Using r2SCAN in VASP 6.6.1, we calculate the formation energy of 12 crystals that contain tungsten one at a time until one comes to -0.85 eV/atom, within 0.09 eV/atom. Earlier calculations provide the mean nearest-neighbour distance of every candidate. We collect them in the following table.

\begin{tabular}{lr}
\hline
candidate & mean nearest-neighbour distance (Å) \\
\hline
TaNbWP3 (Amm2) & 2.49 \\
Ta2WMo2 (Fmmm) & 2.73 \\
Hf2WMoO10 (Pm) & 1.88 \\
CrWO6 (Cmmm) & 1.82 \\
TaPt2W5 (P-4m2) & 2.59 \\
WMoSe6 (P4/mmm) & 2.45 \\
ZnWO4 (P2/c) & 1.88 \\
WMoS6 (P4/mmm) & 2.33 \\
TaNb3W4 (Cmmm) & 2.75 \\
WO3 (Cmcm) & 1.80 \\
ZrWMoN3 (Cmc2\_1) & 2.18 \\
Hf2WMoN4 (C2/m) & 2.22 \\
\hline
\end{tabular}

For crystals that contain tungsten, earlier results suggest that the formation energy is mostly higher where the mean nearest-neighbour distance is larger. We let this guide the search.

Starting with WO3, we get -2.26 eV/atom. That is too low, so next comes a crystal with a larger mean nearest-neighbour distance: WMoS6, whose mean nearest-neighbour distance is 2.33 Å. It gives -0.04 eV/atom. Going by a linear estimate through the last two results, the target lies at a mean nearest-neighbour distance near 2.14 Å. Among the remaining crystals, ZrWMoN3 is closest with 2.18 Å, and it gives -0.81 eV/atom. So this is the crystal in question, and no further candidates need to be checked.